The question here is at which pressure the volume per atom of Al2O3 (R-3c) reaches 8.55 Å³, within 0.01 Å³. I answered it with PET-OMAD-S calculations in UPET. We were limited to runs at 0, 1.5, 3, 4.5 and 6 GPa.

The first run, at 0 GPa, gives 8.57 Å³. So far the result is too high. Since pressure lowers the volume per atom, the next setting should be 1.5 GPa. The run with 1.5 GPa gives 8.52 Å³. Between 0 GPa and 1.5 GPa there is no further setting. The target of 8.55 Å³ lies between their two results. Still, both are outside the tolerance. Of the two, 0 GPa comes closest with 8.57 Å³. A linear estimate gives about 0.6 GPa for the target.